Calculations with PBEsol in the unnamed plane-wave code determine at which share of Nb replaced by V the lattice parameter c of Nb2O5 (C2/c) reaches 5.543 Å, to within 0.001 Å. The accessible settings are limited to 0, 5, 8.33 and 12.5 %.

The search starts at 12.5 %, which gives 5.530 Å.

The opening run, at an extreme setting, gave too low a value. That leaves settings on a single side. Next is 8.33 %, with a result of 5.540 Å.

The direction was right, the step too small. At 5 %, further along, the value is 5.543 Å.

The value falls within the tolerance, and no further runs are needed.